We searched among 11 crystals of space group P6/mmm for one with a density of states near the Fermi level of 0.577 states/eV per atom, within 0.030 states/eV per atom, calculating the density of states near the Fermi level of one candidate at a time with PBE in GPAW. The structures used here had first been relaxed with a different method, PBEsol.

For every candidate, the mean atomic mass had been known beforehand. The table below gave it.

| candidate | mean atomic mass (u) |
|---|---|
| Li2LaAl3 | 39.0 |
| LiC6 | 11.3 |
| LaAg3Si2 | 86.4 |
| Hf4Al3 | 113.6 |
| LaIr5 | 183.3 |
| TiB2 | 23.2 |
| NaRu3Si2 | 63.7 |
| NbB2 | 38.2 |
| ScBe5 | 15.0 |
| Nb | 92.9 |
| Mg2WB6 | 33.0 |

Earlier data on crystals of space group P6/mmm showed a higher mean atomic mass mostly paired with a higher density of states near the Fermi level. The next candidate was chosen with this in mind.

A first run was made for ScBe5, giving 0.253 states/eV per atom. The last value fell short of the target, so NaRu3Si2, with its higher mean atomic mass of 63.7 u, was calculated next, giving 0.956 states/eV per atom. Treating the last two results as lying on a straight line suggested a mean atomic mass of about 37.4 u, so NbB2, with 38.2 u, was calculated next, yielding 0.332 states/eV per atom. Drawing a straight line through the last two results, we estimated that the target lay at a mean atomic mass of about 48.2 u. The closest remaining candidate was Li2LaAl3 (39.0 u), which gave 0.391 states/eV per atom. The search was closed after four runs. Based on what had been computed and on the rule that steered the choice of candidates, a mean atomic mass between 39.0 u and 63.7 u was expected for the wanted crystal. No untried candidate fell between those bounds. The result nearest to the goal was 0.391 states/eV per atom, obtained for Li2LaAl3.